Which of 9 crystals of space group Pmn2_1 has an effective hole mass of 1.849 mₑ, within 0.080 mₑ? To find out, I calculated the effective hole mass for one candidate at a time. I used PBE in VASP 6.6.1.

Earlier calculations provide the minimum direct gap of all candidates. These values are listed below.

| candidate | minimum direct gap (eV) |
|---|---|
| SrMgF4 | 6.05 |
| TaVS5 | 0.73 |
| Sc2SnPbO6 | 2.12 |
| OsTeSe | 0.90 |
| Ca2SeSO6 | 4.35 |
| TiSiO4 | 1.64 |
| Cs2InAuI6 | 0.33 |
| Li3AsO4 | 4.29 |
| Li2AlAgN2 | 0.44 |

The choice of candidate follows earlier results. For crystals of space group Pmn2_1, the minimum direct gap and the effective hole mass mostly rise together. The first candidate is OsTeSe. Its effective hole mass comes out as 0.834 mₑ. The value lies below the target. A crystal with a larger minimum direct gap is therefore next. This is Li3AsO4, at 4.29 eV. The result is 2.990 mₑ. A straight line through the last two results puts the target at a minimum direct gap of about 2.50 eV. Of the remaining candidates, Sc2SnPbO6 comes nearest, with 2.12 eV. It gives 1.650 mₑ. After three runs, no matching crystal was found. The search rule and the earlier results set the expected minimum direct gap between 2.12 eV and 4.29 eV. However, no untried candidate has a minimum direct gap in this interval. The nearest result belongs to Sc2SnPbO6, with a value of 1.650 mₑ.